The aim was a density of 4.6 g/cm³ for GaIn3P4 (P-43m), with a tolerance of 0.1 g/cm³, reached by varying the share of In replaced by Al. All runs were done in the chgnet package at the CHGNet 0.3.0 level. Runs were available for 0, 33.3, 66.7 and 100 %, and only for these.

A first run was made at 66.7 %. It gave 3.4 g/cm³. Too low so far. The direction could not be told from one run, so a run at 0 % was added, which gave 4.6 g/cm³. Since this met the target within the tolerance, the search was complete after two runs.